The aim is to find the biaxial strain in the (001) plane at which the strain normal to the plane of Ti2CS2 (I4/mmm) reaches 0.535 %, to within 0.100 %. Calculations with PBE+D3(BJ) in GPAW 26.7.0 are used for this. Calculations are restricted to -1, -0.5, +0.5 and +1 %, with no values in between.

First run: -0.553 % at +0.5 %.
Because a crystal that is stretched in a plane usually gets thinner across it, a value that is too low points towards -0.5 %. That setting yields 0.555 %.
That is close enough to 0.535 %, and the search finishes here.
For exactly 0.535 %, interpolation between the runs gives a setting of about -0.482 %.